We search 14 crystals of space group C2/m for a maximum zone-centre phonon frequency without LO shift of 313 cm⁻¹ within 7 cm⁻¹, running PBE+D3(BJ) in VASP on one candidate after another. Earlier calculations give the mean nearest-neighbour distance of each candidate, as listed below.

```json
[
  {"candidate": "CaMgH4O4", "mean nearest-neighbour distance (Å)": 1.2217},
  {"candidate": "InAuBr4", "mean nearest-neighbour distance (Å)": 2.7229},
  {"candidate": "ZrSnSe4", "mean nearest-neighbour distance (Å)": 2.7013},
  {"candidate": "AsPSe3", "mean nearest-neighbour distance (Å)": 2.4667},
  {"candidate": "Hf3Se2S4", "mean nearest-neighbour distance (Å)": 2.5558},
  {"candidate": "InS", "mean nearest-neighbour distance (Å)": 2.5525},
  {"candidate": "GaCuI4", "mean nearest-neighbour distance (Å)": 2.8041},
  {"candidate": "Bi2Sb2Te5Se", "mean nearest-neighbour distance (Å)": 3.0272},
  {"candidate": "HfSeS", "mean nearest-neighbour distance (Å)": 2.5726},
  {"candidate": "As2S3", "mean nearest-neighbour distance (Å)": 2.3822},
  {"candidate": "As2Te3", "mean nearest-neighbour distance (Å)": 2.7493},
  {"candidate": "TiSnS4", "mean nearest-neighbour distance (Å)": 2.4672},
  {"candidate": "MgCdCl4", "mean nearest-neighbour distance (Å)": 2.5386},
  {"candidate": "ZrHfSe4", "mean nearest-neighbour distance (Å)": 2.6691}
]
```

For crystals of space group C2/m, earlier results link a larger mean nearest-neighbour distance to a lower maximum zone-centre phonon frequency without LO shift in most cases, and the search follows this trend.

First, ZrSnSe4 yields 244 cm⁻¹. The value undershoots, so we select ZrHfSe4, whose mean nearest-neighbour distance of 2.6691 Å is smaller. This gives 238 cm⁻¹. Against expectation, ZrHfSe4 shifts the result away from the target. We conclude that mean nearest-neighbour distance alone does not control it and continue. To raise the value, we pick a crystal with a smaller mean nearest-neighbour distance, HfSeS at 2.5726 Å. It gives 309 cm⁻¹. That value meets the target, which identifies this crystal and ends the search.